## Selection of a crystal from crystals that contain selenium for a set minimum direct gap

Among 10 crystals that contain selenium, a crystal with a minimum direct gap of 3.3 eV, to within 0.1 eV, was sought. Candidates were calculated one after another with LDA, using PySCF. The atomic positions and cell shapes were taken from an earlier relaxation with PBEsol. The table below gives the known mean atomic mass of each candidate.

```
candidate    structure  mean atomic mass (u)
TaCu3Se4         P-43m                  85.9
Ge2SnTe2Se          Cm                  99.7
Ge3SnTe2Se2         Cm                  93.7
Cd8Se3S5          P3m1                  81.0
CdSeO3            Pnma                  47.9
Zn2SeS             R3m                  60.4
Pb6Te2Se3S          Pm                 147.3
Sr2SeS          P4/mmm                  71.6
Ge3TeSeS          I4mm                  76.1
MgSe         NiAs type                  51.6
```

In earlier results for crystals that contain selenium, crystals whose mean atomic mass was higher mostly had a smaller minimum direct gap. Candidates were chosen with this in mind.

1. Starting with Ge3SnTe2Se2, the calculation gave 0.3 eV.
2. Being too low, the result led to the choice of CdSeO3, a crystal with a lower mean atomic mass of 47.9 u, which yielded 3.3 eV.

This result identified the crystal that had been sought, after two runs.